## Matching a set value of bulk modulus in a screen of crystals of space group I4mm that contain tin

The aim was to identify, among 10 crystals of space group I4mm that contain tin, a crystal whose bulk modulus equals 74.48 GPa to within 3.00 GPa. Calculations at the PET-OMat-S level were run with UPET 0.3.1 for one candidate at a time. The candidates are listed below together with their volume per atom, taken from earlier calculations.

| candidate | volume per atom (Å³) |
|---|---|
| Cu2AuPdSn2 | 17.957 |
| DyCo2GeSn | 17.670 |
| Cs2SnICl5 | 37.394 |
| CeCo2GeSn | 18.326 |
| LaRhSn3 | 25.611 |
| Cu2Au2SnSb | 18.904 |
| Sr4Sn2BiSbP4 | 29.729 |
| GdCo2GeSn | 18.022 |
| HfTiSnN3 | 11.955 |
| BaCuSn3 | 27.582 |

For crystals of space group I4mm that contain tin, it was found earlier that the bulk modulus is mostly lower where the volume per atom is larger. This trend is used in selecting candidates.

1. For Sr4Sn2BiSbP4, calculated first, the result was 40.77 GPa.
2. Since the last result was too low, a candidate with a smaller volume per atom was taken. For LaRhSn3 (25.611 Å³), 74.08 GPa was obtained.

The target of 74.48 GPa is thus met within the tolerance, and the search is concluded after two runs.